Finding the pressure that gives CdSe (wurtzite) a target density

The search looks for the pressure that brings the density of CdSe (wurtzite) to 5.42 g/cm³ within 0.04 g/cm³, using PBE calculations in the unnamed code. Runs are possible only at 0, 0.9, 15 and 22.5 GPa.

Run 1 at 22.5 GPa: 7.03 g/cm³. It is known that pressure raises the density. As the value so far is too high, 15 GPa is chosen next and yields 6.57 g/cm³.

Drawing a straight line through the last two runs puts the target at about -3.75 GPa. The run at 0 GPa, nearest to it, gives 5.34 g/cm³. The linear estimate from the last two runs is about 0.98 GPa. The next run uses the nearest available setting, 0.9 GPa, and gives 5.44 g/cm³. This is within the tolerance, so the search ends.